### Finding the biaxial strain in the (001) plane that gives MgGeTe3 (Pm) a target strain normal to the plane

The question is which biaxial strain in the (001) plane brings the strain normal to the plane of MgGeTe3 (Pm) to 1.0 % within 0.2 %. I calculate this with rev-vdW-DF2 in VASP. I could only run the calculations at -2.4, -1.2, +1.2 and +2.4 %.

My first run is at +2.4 % and yields -2.0 %.
The value so far is too low. Since a crystal that is stretched in a plane usually gets thinner across it, I moved to +1.2 %, which gave -1.1 %.
A linear estimate from the last two runs puts the target near -1.6 %, so I run at -1.2 %, the closest available setting. It gives 1.0 %.
It meets the target of 1.0 % within the tolerance, so I made no further runs.